**Identifying a crystal of suitable mean nearest-neighbour distance among crystals that contain phosphorus**

To find a mean nearest-neighbour distance of 2.593 Å within 0.030 Å among 11 crystals that contain phosphorus, the candidates are calculated one by one with PBE in VASP.

The mean atomic mass of each candidate is already known and is listed below.

| candidate | structure | mean atomic mass (u) |
|---|---|---|
| Al2Ga2PN3 | Cm | 33 |
| In4SbAsP2 | C2 | 90 |
| Lu2Sc2As3P | I4/mmm | 87 |
| AlGa2In3P6 | P3m1 | 58 |
| YSc2Al2P5 | R3m | 39 |
| AlGa3In4PN7 | Pm | 52 |
| B5P3N2 | Imm2 | 17 |
| AlGaBP3 | Pm | 33 |
| Ga3AsP2 | P4mm | 58 |
| ScIr6AsP3 | P-6 | 124 |
| Cd4Cu4AsP3 | P-43m | 73 |

Within crystals that contain phosphorus, earlier results link a higher mean atomic mass to a larger mean nearest-neighbour distance in most cases. The candidates are chosen accordingly. Starting with Al2Ga2PN3, the mean nearest-neighbour distance is found to be 1.989 Å. Because the result is too low, In4SbAsP2 is calculated next. Its mean atomic mass of 90 u is higher, and it yields 2.643 Å. The last two results, joined by a straight line, point to a mean atomic mass of about 86 u. Lu2Sc2As3P, with 87 u, is the closest remaining candidate and gives 2.757 Å. The calculation for Lu2Sc2As3P did not bring the result closer to the target, which shows that factors other than the mean atomic mass play a part. The search goes on. Because the result is too high, Cd4Cu4AsP3 is calculated next. Its mean atomic mass of 73 u is lower, and it yields 2.609 Å. This is the crystal that was looked for, and the search ends.